Which of 10 crystals of space group R-3m has a density of 5.80 g/cm³, within 0.20 g/cm³? This is found by calculations with PBEsol in VASP 6.6.1, one candidate at a time.

The table below gives the known mean atomic mass of every candidate.

| candidate | mean atomic mass (u) |
|---|---|
| HfVO4 | 49 |
| HgPbS2 | 118 |
| Mg3AlSi8 | 27 |
| Nb5CN4 | 53 |
| LiCdO2 | 38 |
| TaCo3 | 89 |
| GaBi | 139 |
| SrSn2As2 | 95 |
| NaFeO2 | 28 |
| NiCuTe2 | 94 |

Earlier results are available for crystals of space group R-3m. They show that those with a higher mean atomic mass mostly have a higher density, and the candidates are chosen accordingly.

A first calculation is made for NiCuTe2. It gives 8.36 g/cm³.

The result is too high. A lower mean atomic mass is therefore sought. Nb5CN4 is chosen (53 u), and it gives 8.33 g/cm³.

Too high a value is found. Next comes Mg3AlSi8, whose mean atomic mass is lower, at 27 u. The result is 2.42 g/cm³.

From a straight line through the last two results, about 42 u is expected for the mean atomic mass. LiCdO2 is nearest among those left, with 38 u. It gives 5.80 g/cm³.

This crystal is accordingly the one looked for, and no further crystals are examined.